The task is to find the biaxial strain in the (001) plane at which the volume per atom of ZrAl2O5 (Cmcm) reaches 11.345 Å³, within 0.020 Å³. Each run is an r2SCAN calculation in the unnamed code. Only the settings 0, +1, +2 and +3 % are supported for runs.

At 0 %, the first run yields 11.147 Å³.

The result is too low, and because stretching a crystal usually gives it more volume, the search moves to +2 %. This run gives 11.354 Å³. With this result inside the tolerance, the workflow finishes after two runs.